Notes on biaxial strain in the (001) plane and the target volume per atom of PtIrGe2 (Pmc2_1)

Question: at which biaxial strain in the (001) plane does the volume per atom of PtIrGe2 (Pmc2_1) reach 16.20 Å³, within 0.03 Å³? Calculations with PET-OMat-S in UPET 0.3.1 are used to find out. The available settings are -1.6, -0.8, 0, +0.8 and +1.6 %, and no others can be run.

Beginning with 0 %, the value comes out at 16.37 Å³.

So far the value is too high. Known from physics: stretching a crystal usually gives it more volume. Next run uses -0.8 % and gives 16.22 Å³. That is within the tolerance of the target, so the search stops here.